**Matching a set lattice parameter a within a group of crystals with the zinc-blende structure**

Search over 9 crystals with the zinc-blende structure for a lattice parameter a of 6.24 Å within 0.04 Å. Method: BLYP+D4 in the unnamed code, one candidate per run.

Known mean atomic mass of each candidate:

```
candidate  mean atomic mass (u)
InP                          73
HgS                         116
CuI                          95
CaSe                         60
CdTe                        120
CdS                          72
BeTe                         68
HgTe                        164
BP                           21
```

Earlier results for crystals with the zinc-blende structure show that those with a higher mean atomic mass mostly have a larger lattice parameter a. This guides the choice.

BeTe comes first and yields 5.61 Å.

Too low, hence HgS, with mean atomic mass 116 u, which is higher. It gives 5.98 Å.

A straight line through the last two results puts the target at a mean atomic mass of about 150 u. Nearest among those left is HgTe (164 u), which gives 6.61 Å.

By a straight line through the last two results, the target lies at a mean atomic mass of about 136 u, so CdTe (120 u) is next: 6.55 Å.

Result: none found. The results so far and the search rule place the wanted mean atomic mass between 116 u and 120 u, but no untried candidate lies in that range. Closest: HgS, with 5.98 Å.